To identify, among 13 sheets that contain tellurium, a crystal with an electron affinity of 3.41 eV to within 0.05 eV, HSE06 calculations in VASP are carried out for one candidate after another. The crystal structures had previously been relaxed with rev-vdW-DF2. The band gap of every candidate is already known from previous calculations. The values are as follows.

| candidate | form | band gap (eV) |
|---|---|---|
| Sb4Te3Se3 | single layer | 0.96 |
| PbBi2Te4 | parallel, Te over a deeper Te | 0.96 |
| SnSb2Te4 | single layer | 0.82 |
| Ge2TeSe | single layer | 0.91 |
| PbSb2Te4 | 2 layers | 0.64 |
| Ge4Te2SeS | 2 layers | 1.02 |
| Sb2Te2Se | 2 layers | 0.49 |
| Pb2TeSe | single layer | 1.34 |
| MoTe2 | 3 layers | 1.33 |
| FeTe2C2N2 | single layer | 2.33 |
| Sn2TeSe | single layer | 0.68 |
| WTe2 | turned 180°, Te over Te | 1.62 |
| ZnBi2Te4 | 2 layers | 0.68 |

The choice is guided by earlier results for sheets that contain tellurium, in which the electron affinity is mostly smaller where the band gap is larger.

First in line is Sn2TeSe, with a calculated electron affinity of 3.48 eV.

The value lies above the target, and SnSb2Te4, whose band gap of 0.82 eV is larger, is tried next. The result is 4.23 eV.

The result for SnSb2Te4 has moved away from the target, contrary to the rule of thumb, so the band gap is evidently not all that matters. The search continues nonetheless. Being too high, the result points towards a larger band gap. The choice falls on WTe2 (1.62 eV), which gives 3.40 eV.

The result agrees with the target of 3.41 eV to within the tolerance, so this crystal is the one required.